The target is a transverse speed of sound of 1.48 km/s, within 0.10 km/s. The candidates are 15 crystals of space group Cm. Each run uses SevenNet-l3i5 in SevenNet 0.13.0 on one candidate.

The mean nearest-neighbour distance of each candidate is known from earlier calculations. The table lists these values.

| candidate | mean nearest-neighbour distance (Å) |
|---|---|
| Y2SiGeO7 | 1.80 |
| Sc2GaInS6 | 2.41 |
| BaSr2CdFe2O6 | 2.20 |
| Cd2Hg2SeS3 | 2.60 |
| Al3GaIn2As3N3 | 2.10 |
| B6PN5 | 1.59 |
| SiGe3Sn2 | 2.51 |
| Al6PN5 | 1.94 |
| AlGa5P3N3 | 2.06 |
| Al5NiCu | 2.53 |
| Al2B2SbAs3 | 2.23 |
| Ga6PN5 | 2.00 |
| Al7SbAs2P4 | 2.42 |
| NbW2Mo2 | 2.70 |
| Ta2Nb4Se15 | 2.54 |

The choice of candidates is guided by earlier results. For crystals of space group Cm, those with a larger mean nearest-neighbour distance mostly have a lower transverse speed of sound.

Al2B2SbAs3 is calculated first. It gives 2.70 km/s. The result is too high. So the search turns to a larger mean nearest-neighbour distance. The choice is SiGe3Sn2, at 2.51 Å. Its result is 2.09 km/s. This result is too high. A crystal with a larger mean nearest-neighbour distance is therefore next. This is Cd2Hg2SeS3, with a mean nearest-neighbour distance of 2.60 Å. It gives 1.54 km/s. The target of 1.48 km/s is reached within the tolerance. This crystal is the answer, found after three runs.